We have 13 crystals of four elements. We want one with a bulk modulus of 170 GPa, give or take 6 GPa. Each candidate is calculated in turn, using PET-OMAD-S+D3(BJ) in UPET.

Before we start, here is the mean nearest-neighbour distance of each candidate, taken from earlier calculations.

```
candidate,mean nearest-neighbour distance (Å)
Al3GaB2N6 (Cm),1.70
Y2ScGaN4 (R-3m),2.26
ScAl2GaN4 (P-42m),1.93
MgBeHgS3 (P3m1),2.25
Sc5GaIn2N8 (Cm),2.19
Y2Sc2AlN5 (R3m),2.24
AlGaInSb3 (Cm),2.65
AlGa7As5P3 (Cm),2.37
LuScV2O8 (I-4m2),1.78
Al2GaIn3Sb6 (Cm),2.67
Zn2SiGeAs4 (I-4),2.37
ZnCd3HgTe5 (Cm),2.71
AlGaInAs3 (Imm2),2.47
```

For crystals of four elements, past results show a trend. When the mean nearest-neighbour distance is larger, the bulk modulus is mostly lower. We let this guide the search.

We begin with MgBeHgS3. Its calculated bulk modulus is 68 GPa. To bring the value up, the next candidate has a smaller mean nearest-neighbour distance: LuScV2O8 (1.78 Å). The result is 156 GPa. A linear estimate from the last two results points to a mean nearest-neighbour distance near 1.71 Å. The closest remaining candidate is Al3GaB2N6, with 1.70 Å. Its result is 239 GPa. After three runs, the search stops here. The results so far and the search rule point to a mean nearest-neighbour distance between 1.70 Å and 1.78 Å. None of the untried candidates has a value in that range. The closest result was that of LuScV2O8, at 156 GPa.